Which of the tin-doped crystals has the substitution energy we need

I looked for one of 15 tin-doped crystals with a substitution energy of 6.00 eV within 0.30 eV, calculating the candidates one by one with PET-OMAD-S in UPET 0.3.1.

The table below gives the distance to the site's neighbours for each candidate, taken from earlier calculations.

\begin{tabular}{lrrr}
\hline
candidate & crystal structure & defect & mean distance to neighbours (Å) \\
\hline
Ga2Mo2C & P6\_3/mmc & Sn-doped, cell of 40 atoms & 2.913 \\
Mg16ScAl12 & I-43m & Sn-doped, cell of 29 atoms & 3.265 \\
NaAlSi & P4/nmm & Sn-doped, cell of 24 atoms & 2.683 \\
ZnGeAs2 & I-42d & Sn-doped, cell of 32 atoms & 2.593 \\
Si5Ge3 & Pmm2 & Sn-doped, cell of 32 atoms & 2.545 \\
InPt7 & Fm-3m & Sn-doped, cell of 32 atoms & 2.793 \\
B & R-3m & Sn-doped, cell of 48 atoms & 2.136 \\
Ga3AlAs4 & P-43m & Sn-doped, cell of 32 atoms & 2.611 \\
ZrTi2N3 & I4/mmm & Sn-doped, cell of 30 atoms & 2.208 \\
PdAs2 & Pa-3 & Sn-doped, cell of 24 atoms & 2.598 \\
Li6Tl5Cd & P3m1 & Sn-doped, cell of 36 atoms & 3.130 \\
TiS & NiAs type & Sn-doped, cell of 36 atoms & 2.611 \\
TiNb2Mo4 & Fmm2 & Sn-doped, cell of 28 atoms & 2.995 \\
InAgO2 & R-3m & Sn-doped, cell of 28 atoms & 2.098 \\
Co3NiSi8 & Pm-3m & Sn-doped, cell of 24 atoms & 2.422 \\
\hline
\end{tabular}

Earlier results for tin-doped crystals show that those with a larger distance to the site's neighbours mostly have a lower substitution energy, and I used that to guide the choice.

For Sn-doped Li6Tl5Cd, the first candidate, the substitution energy came out as −0.34 eV. Being below the target, this pointed towards a smaller distance to the site's neighbours, so I took Sn-doped B next, with a distance to the site's neighbours of 2.136 Å, and got 6.06 eV. So the answer is Sn-doped B, at 6.06 eV, found in two runs.